Candidates: 10 crystals of space group R-3. Wanted: a band gap of 5.4 eV, tolerance 0.2 eV. The band gap is computed candidate by candidate with HSE06 in the unnamed plane-wave code. Structures come from an earlier relaxation with LDA.

Already available for all candidates: the mean atomic mass.

```
candidate  mean atomic mass (u)
MgSiO3                       20
YScO3                        36
Cr2Te3                       97
MgGeO3                       29
In2S3                        65
Cr2S3                        40
MgSnO3                       38
ScInO3                       42
ScGaO3                       33
ScAlO3                       24
```

Among crystals of space group R-3, a higher mean atomic mass mostly goes with a smaller band gap. This is known from earlier results. The search uses it to pick candidates.

1. MgSnO3 is calculated first. It gives 4.7 eV.
2. That is too low. Next comes a crystal with a lower mean atomic mass: ScGaO3, at 33 u. It gives 6.4 eV.
3. Linear estimate from the last two results: mean atomic mass of about 36 u. Nearest remaining candidate: YScO3, 36 u. Result: 6.3 eV.

End of search. The mean atomic mass of the wanted crystal should be between 36 u and 38 u. That estimate rests on the results and on the search rule. No untried candidate falls in this range. The closest result came from MgSnO3: 4.7 eV. Total: three runs.